**The ionisation energy of films that contain barium and the search for a target value**

The aim is to find which of 15 films that contain barium has an ionisation energy of 8.3 eV, within 0.2 eV. The ionisation energy is calculated for one candidate at a time, with PBE0@PBE in GPAW 26.7.0. Before these calculations, all structures were relaxed with PBEsol.

Earlier calculations provide the band gap of the candidates. The following table summarises them.

```
candidate,crystal structure,film,band gap (eV)
BaAg2S2(11-20),P-3m1,8.6 Å,2.865
Ba2HF3(11-20),R3m,4.4 Å,5.029
BaCl2(010),Pnma,7.0 Å,7.288
BaLiTeF(100),P4/nmm,4.5 Å,3.645
BaSeS3(001),P2_1/m,6.8 Å,2.966
BaHfTe3(100),Pnma,8.0 Å,2.359
BaPbH2Cl2(100),–,"9 Å, Pb at the surface",3.631
BaHfS3(11-20),P3m1,8.9 Å,3.471
BaCaH2Cl2(100),–,"9 Å, Ca at the surface",5.910
BaCaF4(11-20),R-3m,6.2 Å,7.945
RbBa2PCl2(11-20),P-6m2,6.7 Å,1.703
Ba2LaSbO6(010),C2/m,9.1 Å,4.314
BaSrTe2(110),–,"10 Å, Sr at the surface",3.121
BaS(110),rock salt,6.8 Å,2.898
Ba2HfO4(001),I4/mmm,20.0 Å,4.777
```

Earlier results for films that contain barium show that those with a larger band gap mostly have a higher ionisation energy. This guides the choice of candidates.

The search starts with BaCaH2Cl2(100), which gives 7.1 eV.

A result that is too low calls for a larger band gap. The candidate BaCl2(010) has 7.288 eV. It yields 8.5 eV.

This crystal is therefore the one that was sought.